The share of S replaced by N at which the lattice parameter c of Sc2SnS4 (P4/mmm) reaches 5.23 Å, within 0.01 Å, is sought by calculations with PET-OMat-S in UPET. No settings other than 0, 6.25, 12.5 and 25 % were considered in the runs.

A first run at 0 % gives 5.36 Å. A value that is too high was obtained in the first run, which used the extreme setting. Only one side is therefore left, and 6.25 % is run next, giving 5.30 Å. A straight line through the last two runs reaches the target at about 13.5 %. The nearest available setting, 12.5 %, gives 5.23 Å. The target of 5.23 Å is met within the tolerance, and the search is stopped.